The biaxial strain in the (001) plane at which the mean nearest-neighbour distance of GaIn3Sb2As2 (Fmm2) reaches 2.6101 Å, within 0.0010 Å, was sought by calculations at the PBEsol level with GPAW. Calculations can be performed only at the following settings: -1.5, -0.75, 0, +0.75 and +1.5 %.

A first calculation was made at 0 %, yielding 2.5972 Å. A value that is too low has been obtained up to this point. Since stretching a crystal usually moves its atoms apart, the setting +0.75 % is selected next, and the result is 2.6037 Å. According to a straight line through the last two runs, the target lies at about +1.49 %. The closest setting available, +1.5 %, gave 2.6099 Å. The tolerance is met, and the search is concluded with three runs in total.